Question: at which biaxial strain in the (10-10) plane does the strain normal to the plane of Ti3Nb3Al2C4 (P-3m1) reach 1.618 %, within 0.100 %? Calculations with PBE in GPAW answer it. The calculations can be done at -3, -1.5, +1.5 and +3 % and at no other setting.

First run: +1.5 %, giving -0.712 %.

Because a crystal that is stretched in a plane usually gets thinner across it and the current value is too low, the next setting to try is -3 %. This yields 1.608 %. The tolerance is met. The search stops here.